At which biaxial strain in the (010) plane does the strain normal to the plane of TaAlO4 (Pbcn) equal 1.37 %, within 0.10 %? MACE-MPA-0 calculations in MACE 0.3.16 are used to answer this. Runs are available at -1.6, -0.8, +0.8 and +1.6 % and at no intermediate or further settings.

The first calculation is done at −0.8 % and gives 0.66 %. It is known that a crystal that is stretched in a plane usually gets thinner across it. With the current value too low, this points to −1.6 % as the next setting. The run gave 1.35 %. This is within the tolerance, so the search ends after two runs.